### Selection of a crystal by shear modulus from crystals that contain phosphorus

One candidate at a time, PET-OMAD-S calculations in UPET give the shear modulus of 13 crystals that contain phosphorus, until one reaches 16.7 GPa within 3.0 GPa.

Earlier calculations give the mean nearest-neighbour distance of each candidate, listed below.

| candidate | mean nearest-neighbour distance (Å) |
|---|---|
| VBi2PO8 (I-4) | 1.77 |
| Al6Sb3AsP2 (Pmm2) | 2.50 |
| NaCdP (P6_3mc) | 2.64 |
| Al4Sb3P (Amm2) | 2.52 |
| Al2InAsP2 (Cm) | 2.41 |
| Al4AsP3 (Pm) | 2.34 |
| Cu3PS4 (P2_1) | 2.15 |
| K2Mg2SbP (Imma) | 2.95 |
| Ta3P2C (R32) | 2.42 |
| Al6SbAs4P (R3) | 2.44 |
| Al3PN2 (Cmc2_1) | 1.98 |
| Ga3InBiSb2P (Cm) | 2.54 |
| LuYP2O8 (I-4m2) | 1.67 |

The choice is guided by earlier results for crystals that contain phosphorus: where the mean nearest-neighbour distance is larger, the shear modulus is mostly lower.

1. The search begins with Cu3PS4, at 22.2 GPa.
2. This is too high, so a crystal with a larger mean nearest-neighbour distance is next: Al2InAsP2, at 2.41 Å. It gives 35.0 GPa.
3. The rule of thumb fails for Al2InAsP2, whose result moved away from the target. So the mean nearest-neighbour distance alone does not determine the outcome. The search continues. To lower the result, NaCdP is chosen for its larger mean nearest-neighbour distance of 2.64 Å. It gives 18.7 GPa.

This crystal satisfies the target within tolerance and is the one sought.